For SrCaO2 (R-3m), the minimum optical phonon frequency depends on the pressure. This search finds the pressure that gives a minimum optical phonon frequency of 125 cm⁻¹, within 1 cm⁻¹. The calculations are done with CHGNet 0.3.0 in the chgnet package. Calculations are restricted to the settings 0, 2, 4 and 6 GPa.

The starting setting is 0 GPa. The calculated value there is 104 cm⁻¹. With 4 GPa, the second run gives 125 cm⁻¹. It is chosen because the first run, made at the end of the range, gave a value that is too low. Only one side of the range was left to search. The result matches the target of 125 cm⁻¹ within the tolerance. No further runs are needed.